Tuning the strain normal to the plane of Si9Ge (R3m) by biaxial strain in the (0001) plane

Using LAMMPS with Tersoff, we searched for the biaxial strain in the (0001) plane that brought the strain normal to the plane of Si9Ge (R3m) to -0.678 %, within a tolerance of 0.200 %. Only the settings -3, -1.5, +1.5 and +3 % were available for the calculations.

The first run, at +3 %, gave -1.450 %.

It is known that a crystal that is stretched in a plane usually gets thinner across it. As the current value was too low, -1.5 % was tried next and yielded 0.827 %.

A straight line through the last two runs reached the target at about +1.5 %. The nearest available setting, +1.5 %, gave -0.755 %.

The target of -0.678 % was thus met within the tolerance, and no further runs were made.